The question here is which of the 10 films that contain silicon comes to a work function of 4.111 eV, to within 0.030 eV. Calculations are done one candidate at a time, with r2SCAN in the unnamed plane-wave code.

Earlier calculations give the following values of mean nearest-neighbour distance for the candidates:

```json
[
  {"candidate": "VCoSi(010)", "crystal structure": "Pnma", "film": "5.3 Å", "mean nearest-neighbour distance (Å)": 2.2702},
  {"candidate": "TiTaSi2Ge2(100)", "crystal structure": "C2", "film": "10.6 Å", "mean nearest-neighbour distance (Å)": 2.5614},
  {"candidate": "NiPtSi2(010)", "crystal structure": "Pmc2_1", "film": "5.7 Å", "mean nearest-neighbour distance (Å)": 2.2979},
  {"candidate": "TiSi2(010)", "crystal structure": "Immm", "film": "11.9 Å", "mean nearest-neighbour distance (Å)": 2.6076},
  {"candidate": "ThPd2Si2(100)", "crystal structure": "I4/mmm", "film": "4.2 Å", "mean nearest-neighbour distance (Å)": 2.5396},
  {"candidate": "Si3C(11-20)", "crystal structure": "R3m", "film": "9.9 Å", "mean nearest-neighbour distance (Å)": 1.9939},
  {"candidate": "TiSi(010)", "crystal structure": "Pnma", "film": "5.4 Å", "mean nearest-neighbour distance (Å)": 2.4395},
  {"candidate": "Th3ZrSi2Ge2(010)", "crystal structure": "–", "film": "12 Å, Zr at the surface", "mean nearest-neighbour distance (Å)": 2.8008},
  {"candidate": "LaRhSi3(100)", "crystal structure": "I4mm", "film": "12.7 Å", "mean nearest-neighbour distance (Å)": 2.5223},
  {"candidate": "Ta18Al19Si2(10-11)", "crystal structure": "–", "film": "13 Å, Si at the surface", "mean nearest-neighbour distance (Å)": 2.6239}
]
```

The choice was guided by earlier results for films that contain silicon: where the mean nearest-neighbour distance is larger, the work function is mostly smaller. The search begins with LaRhSi3(100), whose work function comes out at 3.861 eV. The value is below the target, so TiSi(010) is chosen for its smaller mean nearest-neighbour distance of 2.4395 Å. Its result is 4.130 eV. As this is close enough to the target of 4.111 eV, no further crystals were examined.